Here, 9 sheets that contain sulfur are candidates for an electron affinity of 3.8 eV, with a tolerance of 0.1 eV. Their electron affinities are calculated singly with PBE, run in VASP 6.6.1, until one fits. Relaxation of the crystal structures preceded these calculations and was carried out with LDA.

Previous calculations have established the band gap of all the candidates, which are summarised in the table below.

```
candidate  band gap (eV)
Sn2Se3S            0.809
FePS4              0.350
WMoSeS3            1.795
SnSeS              0.901
WMoSe3S            1.694
SnS2               1.644
GeS                0.553
WMoS4              1.870
W2SeS3             1.948
```

The choice of candidates is guided by a trend seen in earlier results for sheets that contain sulfur, in which a larger band gap is mostly accompanied by a smaller electron affinity. Calculated first, Sn2Se3S has an electron affinity of 5.2 eV. Since the value is too high, the next candidate should have a larger band gap. W2SeS3, with 1.948 eV, gives 3.5 eV. Linear estimation gives a band gap of about 1.747 eV for the target. Among the candidates left, WMoSeS3 lies nearest at 1.795 eV, and its result is 3.8 eV. The result identifies this crystal as the one sought, which concludes the search.